From a set of 13 sheets that contain tellurium, a crystal with a work function of 4.714 eV, within 0.030 eV, is to be found. For this, LDA calculations in SIESTA are carried out on one candidate after another. Values of the mean nearest-neighbour distance from earlier calculations are available for all candidates and are collected below.

```
candidate                   form  mean nearest-neighbour distance (Å)
PtTe        parallel, Te over Pt                                2.615
ZrTeSe              single layer                                2.733
TiWTe4              single layer                                2.726
ReWTe4              single layer                                2.695
ZrSiTe              single layer                                2.755
PtTeSe              single layer                                2.600
ReTeSe              single layer                                2.597
ReTe2               single layer                                2.688
ZrSnTe3S            single layer                                2.737
ZrTiTe4                 3 layers                                2.779
ZrSnTe2Se2          single layer                                2.768
TiVTe4              single layer                                2.701
VTe2                    2 layers                                2.676
```

Among sheets that contain tellurium, earlier results indicate that a larger mean nearest-neighbour distance mostly goes with a larger work function. The search uses this as a guide.

For TiWTe4, the first candidate, the result is 5.176 eV.

As the value is too high, a candidate with a smaller mean nearest-neighbour distance is selected, namely VTe2, with 2.676 Å. Its result is 5.272 eV.

Contrary to the rule of thumb, the calculation for VTe2 moved the result away from the target. The mean nearest-neighbour distance is thus not all that matters, and further candidates are examined. Because the result lies above the target, the choice falls on a crystal with a smaller mean nearest-neighbour distance, namely ReTeSe (2.597 Å). The calculated value is 4.561 eV.

A straight line through the last two results puts the target at a mean nearest-neighbour distance of about 2.614 Å. Of the remaining candidates, PtTe comes closest (2.615 Å), and it gives 4.708 eV.

The crystal thus meets the target of 4.714 eV, and the search concludes.